The task: find the pressure at which CoCu5Sn2 (Pmm2) has a lattice parameter b of 5.212 Å, within 0.005 Å. We calculate with r2SCAN in the unnamed code. The answer has to come from a fixed set of settings, because runs are possible only at 0, 2.5, 5 and 10 GPa.

The first run, at 5 GPa, gives 5.260 Å.

The last value is too high, and pressure usually shortens the lattice parameters. So we step to 10 GPa, where the calculation returns 5.212 Å. This result meets the target within the tolerance, and the search ends.